## Crystals that contain tellurium screened by minimum direct gap

Target: a minimum direct gap of 0.35 eV within 0.08 eV. Candidates: 14 crystals that contain tellurium. Calculations: PBE, CP2K 2026.2, one at a time. Before these calculations, the structures had been relaxed with LDA.

The table gives the known mean atomic mass of each candidate.

| candidate | mean atomic mass (u) |
|---|---|
| GaInTe3 (Cm) | 113.5 |
| MoTe3O12 (Im-3m) | 41.9 |
| Mg5CdTe6 (C2) | 83.3 |
| Zn4CdTe5 (I-4m2) | 101.2 |
| CdHg5Te6 (C2) | 156.7 |
| Li2TeO3 (Cc) | 31.6 |
| BaSrTe2O6 (Pm) | 57.6 |
| Ba2YGaTe5 (Cmc2_1) | 119.0 |
| GaAgTeSe (I2_12_12_1) | 96.0 |
| Sr3Te2O9 (R-3c) | 47.3 |
| Cs4WTeO6 (P3) | 78.3 |
| Zn5TeS4 (I-4m2) | 58.3 |
| Pb2TeSe (R-3m) | 155.2 |
| Zn5CdTe6 (C222) | 100.4 |

Among crystals that contain tellurium, a higher mean atomic mass has mostly gone with a smaller minimum direct gap in earlier results. The choice of candidate follows this trend.

First candidate: Pb2TeSe, with a minimum direct gap of 0.23 eV. The result falls short of the target. Next: Ba2YGaTe5, whose mean atomic mass is lower (119.0 u). Result: 0.33 eV. The target is 0.35 eV, and this crystal meets it. Total: two runs.